For 8 crystals of space group P-6m2, the question is which one reaches an elastic constant C33 of 686 GPa within 30 GPa. One candidate after another is calculated with LDA, using the unnamed code. The following table lists the mean nearest-neighbour distance of each candidate, known from earlier calculations.

```
candidate,mean nearest-neighbour distance (Å)
GaN,1.83
Al3Cd,2.82
AlGaIn2O6,1.94
B2PN,1.67
HfWN2,2.17
BN,1.44
Sc2CdSnO6,2.03
WMo2C3,2.17
```

Guided by earlier results for crystals of space group P-6m2, in which a larger mean nearest-neighbour distance mostly came with a higher elastic constant C33, the search picks its candidates accordingly.

Calculation begins with B2PN, which gives 31 GPa. Because the last result is too low, HfWN2 is chosen next for its larger mean nearest-neighbour distance, 2.17 Å. It yields 679 GPa. That crystal meets the target of 686 GPa, and the search stops here.